The question is which of 13 crystals that contain indium has an estimated Vickers hardness of 12.3 GPa, within 0.1 GPa. To answer it, the estimated Vickers hardness is calculated with PBE in VASP, one candidate after the other. The table lists the bulk modulus of each candidate, taken from earlier calculations.

```
candidate	bulk modulus (GPa)
In2AsP (P-4m2)	53.73
Al2Ga3InP6 (P3m1)	74.67
GaIn2P3 (P3m1)	63.28
In6SbAs2P3 (P31m)	50.48
AlIn3P4 (P-43m)	65.02
GaIn2Sb3 (P3m1)	38.48
In5Sb3As2 (I-4m2)	40.69
Al3InSbAs2P (Pmm2)	60.24
InBSbP (P3m1)	69.57
Al2In4As3P3 (P3m1)	59.60
Ga2InN3 (Imm2)	151.27
AlGaIn2P4 (Pmm2)	68.82
InAlSb2 (P-4m2)	43.08
```

Within crystals that contain indium, those with a higher bulk modulus have mostly shown a higher estimated Vickers hardness in earlier results, and this guides the search.

1. We start with AlIn3P4, which gives 5.2 GPa.
2. Too low. A higher bulk modulus should help, so Al2Ga3InP6 (74.67 GPa) comes next and yields 6.8 GPa.
3. The value falls short of the target, so the next choice is Ga2InN3, whose bulk modulus is higher at 151.27 GPa. Its result is 12.3 GPa.

This meets the target: Ga2InN3 gives 12.3 GPa.